### A target longitudinal speed of sound among crystals of space group Fm-3m

Using SevenNet-l3i5 in SevenNet 0.13.0, we calculate the longitudinal speed of sound of 16 crystals of space group Fm-3m one at a time until one reaches 6.1 km/s, within 0.1 km/s. From earlier calculations, the volume per atom of each candidate is already known, and the values are listed below.

\begin{tabular}{lr}
\hline
candidate & volume per atom (Å³) \\
\hline
Ba2TaRuO6 & 13.85 \\
Ba2ZrTiO6 & 14.20 \\
AlInFe6C2 & 11.04 \\
Ba2ZnWO6 & 14.07 \\
MnFePt6 & 15.08 \\
Ba2TaGaO6 & 13.56 \\
SrCaSn2O6 & 13.67 \\
KNaZn2F6 & 13.71 \\
KLaTi2O6 & 12.16 \\
Ca6SiSnO2 & 21.92 \\
Ba2TiPbO6 & 14.74 \\
Ba2HfPbO6 & 15.61 \\
CaSn2PbO6 & 13.75 \\
Ta3Nb & 18.33 \\
Ba2ZrPbO6 & 15.89 \\
La2TiZnO6 & 12.44 \\
\hline
\end{tabular}

Among crystals of space group Fm-3m, a larger volume per atom has mostly gone together with a lower longitudinal speed of sound in earlier results. This trend, which we apply only within crystals of space group Fm-3m, guides our choice.

Ta3Nb is calculated first, and its longitudinal speed of sound is 3.8 km/s.

Since the result is below the target, we turn to a crystal with a smaller volume per atom, namely La2TiZnO6 (12.44 Å³). It gives 6.1 km/s.

We have therefore found the crystal in question and can stop here.